Which of these 10 crystals that contain bromine comes to a bulk modulus of 37.7 GPa within 0.6 GPa? Candidates are taken one at a time, with LDA calculations in VASP 6.6.1. The table below gives the formation energy of every candidate, taken from earlier calculations.

| candidate | formation energy (eV/atom) |
|---|---|
| Li5Br2Cl3 (R-3m) | −1.936 |
| CsPbBr2Cl (P4/mmm) | −1.548 |
| Cs2Sn2Br3Cl3 (Cm) | −1.534 |
| Zn2AsBr (P3m1) | −0.378 |
| MgSn2Br6 (P-31m) | −1.222 |
| MoAsBr (R3m) | −0.371 |
| CuSbBr4 (P2/m) | −0.714 |
| RbKIBr (R3m) | −1.868 |
| CsBa2PBr2 (P-6m2) | −1.746 |
| CsPbBrCl2 (P4/mmm) | −1.593 |

The choice is steered by earlier results for crystals that contain bromine, in which formation energy and bulk modulus mostly rise together, a higher formation energy going with a higher bulk modulus.

1. A first run on Cs2Sn2Br3Cl3 returns a bulk modulus of 27.7 GPa.
2. Below target, hence a candidate with a higher formation energy: MgSn2Br6, with −1.222 eV/atom, giving 37.4 GPa.

That matches the target of 37.7 GPa. Search closed after two runs.